Search over 14 single layers for an in-plane Young's modulus of 215.5 N/m, within 5.0 N/m. Method: LDA. Program: GPAW 26.7.0. One candidate per run.

The mean nearest-neighbour distance of each candidate is known from earlier calculations. The table lists them.

```json
[
  {"candidate": "SrSnI2F2", "mean nearest-neighbour distance (Å)": 2.7262},
  {"candidate": "WS2", "mean nearest-neighbour distance (Å)": 2.3834},
  {"candidate": "CaSnI2F2", "mean nearest-neighbour distance (Å)": 2.6447},
  {"candidate": "AlSe", "mean nearest-neighbour distance (Å)": 2.4304},
  {"candidate": "InTe", "mean nearest-neighbour distance (Å)": 2.7626},
  {"candidate": "ZrS2", "mean nearest-neighbour distance (Å)": 2.5278},
  {"candidate": "GeSb2S4", "mean nearest-neighbour distance (Å)": 2.6144},
  {"candidate": "C", "mean nearest-neighbour distance (Å)": 1.4108},
  {"candidate": "MoTe2", "mean nearest-neighbour distance (Å)": 2.6808},
  {"candidate": "InSe", "mean nearest-neighbour distance (Å)": 2.6110},
  {"candidate": "InS", "mean nearest-neighbour distance (Å)": 2.4912},
  {"candidate": "PbI2", "mean nearest-neighbour distance (Å)": 3.1763},
  {"candidate": "Bi2Se3", "mean nearest-neighbour distance (Å)": 2.8630},
  {"candidate": "ReSeS", "mean nearest-neighbour distance (Å)": 2.4132}
]
```

For single layers, earlier results indicate that the in-plane Young's modulus is mostly lower where the mean nearest-neighbour distance is larger. The search uses this to decide which candidate to try.

1. Starting with InSe gives an in-plane Young's modulus of 25.1 N/m.
2. This is too low. The next candidate is C, whose mean nearest-neighbour distance is smaller, at 1.4108 Å. It gives 218.1 N/m.

That matches 215.5 N/m. Search done after two runs.